### Search for a target maximum zone-centre phonon frequency without LO shift among crystals of space group R3m

To find which of 11 crystals of space group R3m reaches a maximum zone-centre phonon frequency without LO shift of 210 cm⁻¹ to within 20 cm⁻¹, candidates were calculated in turn using PET-OMat-S as implemented in UPET 0.3.1. The table below gives the known mean atomic mass of every candidate.

```
candidate   mean atomic mass (u)
Sc2AlIn2N5                 41.66
GeSiC2                     31.18
Sc4GaN5                    31.96
ZnCd4Te4Se                110.44
Si4SnC5                    29.11
Ga4SbAs2P                  72.68
Zn5Te4Se                   91.63
HfWMoC2                    96.46
AlCoNi2                    50.83
Cr2Pt2SnSb                122.44
In2Au2PdSb                141.96
```

The choice was guided by earlier results for crystals of space group R3m, in which a higher mean atomic mass usually accompanied a lower maximum zone-centre phonon frequency without LO shift.

The search begins with AlCoNi2, which gives 357 cm⁻¹. As the value is above the target, Ga4SbAs2P is chosen next for its higher mean atomic mass of 72.68 u, and it gives 336 cm⁻¹. Too high a value calls for a higher mean atomic mass, so Zn5Te4Se, with 91.63 u, follows and gives 210 cm⁻¹. The calculation for Zn5Te4Se yields 210 cm⁻¹, in agreement with the target of 210 cm⁻¹.